At which share of V replaced by Cr does the Drude plasma energy of V (bcc) come to 7.047 eV, within 0.200 eV? Runs with PBEsol in VASP were made to find out. The set of settings was fixed in advance at 0, 25, 50 and 75 %, so runs could be made at these values only.

At 0 %, the first run gave 8.438 eV.

With the first run already at the end of the available settings and its result too high, only one side was left to search. The run at 25 % followed and gave 7.838 eV.

The last two runs, joined by a straight line, met the target near 58 %. The next run used 50 %, as near as was available, and gave 7.502 eV.

A straight line through the last two runs reached the target at about 84 %. The nearest setting available, 75 %, gave 6.726 eV.

No setting met the tolerance. The target of 7.047 eV lay between the results for the neighbouring settings 50 % and 75 %, but neither was close enough. The closer of the two was 75 %, with 6.726 eV. A straight line between the two results reached the target at about 65 %.